The question addressed here is which biaxial strain in the (100) plane yields a maximum zone-centre phonon frequency without LO shift of 400.3 cm⁻¹ for ThRh2Si2 (I4/mmm), within 6.0 cm⁻¹. It is answered by PET-OMat-S calculations in UPET 0.3.1. Runs can be carried out at -1.2, 0, +1.2 and +2.4 % and at no other settings.

At 0 %, a value of 387.3 cm⁻¹ is obtained. The result falls short of the target. The direction of change cannot be inferred from one run alone, so a second run is made at +2.4 %. It gives 346.8 cm⁻¹. A linear estimate from the last two runs places the target at about −0.8 %. The calculation is therefore performed at −1.2 %, the closest available setting, and yields 416.1 cm⁻¹. Between the neighbouring settings −1.2 % and 0 %, the calculated values enclose the target of 400.3 cm⁻¹, yet neither is close enough to it. Of the two, 0 % is closer, giving 387.3 cm⁻¹. The target is estimated by linear interpolation to be reached near −0.5 %.